Using MACE with MACE-MPA-0+D3(BJ), I went through 12 crystals of three elements one at a time to find one with a longitudinal speed of sound of 3.87 km/s, within 0.20 km/s.

For each candidate, the volume per atom from earlier calculations is as follows.

| candidate | structure | volume per atom (Å³) |
|---|---|---|
| In6SbAs5 | P3m1 | 29.711 |
| Si3GeO8 | P2/m | 8.348 |
| Zn2TeSe | P3m1 | 25.578 |
| NbAg3Se4 | P-43m | 28.812 |
| Zr3GeO8 | Cmmm | 12.208 |
| Ga6SbAs5 | P3m1 | 23.836 |
| Al8AsP7 | Cm | 20.416 |
| Lu2Si2O7 | P2_1/m | 12.208 |
| ScInN2 | P3m1 | 14.826 |
| Al6SbAs5 | P3m1 | 23.580 |
| Si3SnC4 | P-43m | 11.500 |
| ScInN2 | Imma | 11.893 |

The choice leans on earlier results for crystals of three elements, where a larger volume per atom has mostly meant a lower longitudinal speed of sound.

First candidate: NbAg3Se4. Its longitudinal speed of sound comes out at 2.76 km/s. The result is below the target, so the next candidate should have a smaller volume per atom. Zn2TeSe has 25.578 Å³ and comes out at 3.86 km/s. So this crystal is the one, and no further candidates need checking.